We are looking for a crystal among 12 crystals that contain indium whose maximum zone-centre phonon frequency without LO shift is 325.64 cm⁻¹, give or take 20.00 cm⁻¹. Each candidate is calculated separately with r2SCAN in the unnamed code. We start from the mean nearest-neighbour distance of each candidate, which earlier calculations provide. The table shows the values.

| candidate | mean nearest-neighbour distance (Å) |
|---|---|
| In6Sb3As2P (P3m1) | 2.694 |
| Y3In2N5 (R-3m) | 2.392 |
| YSc2In2N5 (R-3m) | 2.309 |
| InCu2Au (P4/mmm) | 2.738 |
| GaIn2Sb2P (I-4m2) | 2.632 |
| In2S3 (R-3) | 2.588 |
| InAgS2 (I4/mcm) | 2.641 |
| GaIn2Bi3 (I-4m2) | 2.849 |
| Al2In4Sb5P (P3m1) | 2.680 |
| NbInO4 (P2/c) | 1.955 |
| ScInO3 (R-3c) | 2.052 |
| Al2Ga2InP5 (Imm2) | 2.389 |

We can use a trend from earlier results here. For crystals that contain indium, those with a larger mean nearest-neighbour distance mostly have a lower maximum zone-centre phonon frequency without LO shift.

Our first candidate, InCu2Au, gives a maximum zone-centre phonon frequency without LO shift of 185.70 cm⁻¹. Since the result is too low, the next candidate should have a smaller mean nearest-neighbour distance. We take In2S3 (2.588 Å) and get 333.54 cm⁻¹. Its value is close enough to 325.64 cm⁻¹, which makes it the crystal we wanted. The search took two runs.